For La2ScGaO6 (Fm-3m), the lattice parameter a is to be brought to 7.8374 Å, within 0.0100 Å, by choosing the pressure. Calculations with MACE-MPA-0 in MACE at different settings settle the question. Here the available settings are 0, 5, 10, 15 and 20 GPa, and results exist for no others.

The search opens with a run at 0 GPa, which gives 7.9694 Å. As the value we have is too high, we use the fact that pressure usually shortens the lattice parameters to decide where to go next. This points to 10 GPa, for which the calculation gives 7.8349 Å. That is close enough to the target, and the search is complete after two runs. Interpolating between the runs, we estimate that a value of exactly 7.8374 Å would lie at about 9.81 GPa.